For ZnAlAsS (R3m), we look for the share of As replaced by P at which the lattice parameter c comes to 6.729 Å, allowing a deviation of 0.006 Å. Each run uses PBEsol in GPAW 26.7.0. Calculations are available only at the following settings: 0, 33.3, 66.7 and 100 %.

A first calculation at 33.3 % returns 6.691 Å. So far the value is below the target. A second point at 100 % gives 6.615 Å.

The last step took us away from the target. At 0 %, on the other side, the result is 6.732 Å. This is within the tolerance, so the search ends. For exactly 6.729 Å, interpolation between the runs gives about 2.4 %.